Biaxial strain in its plane needed for a target minimum direct gap in GeSnTe2 (single layer)

The question is which biaxial strain in its plane brings the minimum direct gap of GeSnTe2 (single layer) to 0.90 eV, within 0.01 eV. It is answered with PBEsol in FLEUR MaX-R8.1. The data set covers 0, +1, +2 and +4 % and no other settings.

The search begins at 0 %, with a result of 0.74 eV. The first result, from an end setting, was too low. Settings on one side are all that is left. We try +2 % next. The result is 0.89 eV. That is within the tolerance. In total the search took two runs.